### How we picked a crystal by its minimum direct gap from crystals of three elements

The search ran over 8 crystals of three elements, looking for a minimum direct gap of 0.72 eV within 0.05 eV. Candidates were calculated one after another with rev-vdW-DF2 in VASP. The table below gave the volume per atom for every candidate, taken from earlier calculations.

| candidate | structure | volume per atom (Å³) |
|---|---|---|
| W3Te4Se2 | P3m1 | 24.51 |
| InBN2 | P-62m | 12.42 |
| GePbO2 | Pnma | 17.14 |
| Sn2H2Se | C2/m | 20.68 |
| CdSn3O4 | P3m1 | 18.49 |
| Sc2B3N5 | Fmm2 | 10.39 |
| Ge2NF | Pmn2_1 | 14.69 |
| SiCO4 | Cmmm | 7.58 |

The choice was guided by earlier results for crystals of three elements, where those with a larger volume per atom mostly had a smaller minimum direct gap. We started with GePbO2, which gave 2.15 eV. It was too high, so we went for a crystal with a larger volume per atom. That was W3Te4Se2, at 24.51 Å³, and it came out at 0.47 eV. To bring the value up, the next pick had a smaller volume per atom. It was Sn2H2Se, whose volume per atom was 20.68 Å³, and the result was 0.99 eV. Here is how this one ended. We were aiming for 0.72 eV, and by then the results and the search rule had narrowed the volume per atom to the range from 20.68 Å³ to 24.51 Å³. None of the candidates still untried fell inside it, so the search stopped. The closest value came from W3Te4Se2, with 0.47 eV.